The question is which of 11 crystals of four elements has a minimum direct gap of 0.60 eV, within 0.05 eV. We calculate the minimum direct gap one candidate at a time with LDA in SIESTA 5.4.2. The geometries were taken as relaxed with rVV10, a different method from the one used for these results.

For reference, the known values of mean atomic mass are:

```
candidate    structure  mean atomic mass (u)
ScBiSb2Te6          Cm                 126.3
Sn4TeSeS2           Pm                  93.2
MgHfGe2O5         P3m1                  47.6
NbSn2BiO6         Pmm2                  63.5
GaB3P2N2          Pmm2                  24.0
ScGe2SbTe5        P3m1                 105.6
Ca2NbBiO6         Pmm2                  47.8
HfPtSe2S2         P2/m                  99.3
MgZnSn2O4       P4/nmm                  48.9
InGe2SbS5         P3m1                  60.2
GeBi2Sb2Te7       P3m1                 135.6
```

Earlier results for crystals of four elements show that a higher mean atomic mass mostly goes with a smaller minimum direct gap. We use that to guide the choice.

1. First up is Ca2NbBiO6, with a minimum direct gap of 1.85 eV.
2. The result is above target, so a higher mean atomic mass is called for. GeBi2Sb2Te7 has 135.6 u and comes out at 0.27 eV.
3. Linear estimate from the last two results: a mean atomic mass of about 117.3 u. Among the candidates left, ScBiSb2Te6 is closest (126.3 u) and gives 0.57 eV.

This is the crystal we were looking for, so the search stops after three runs.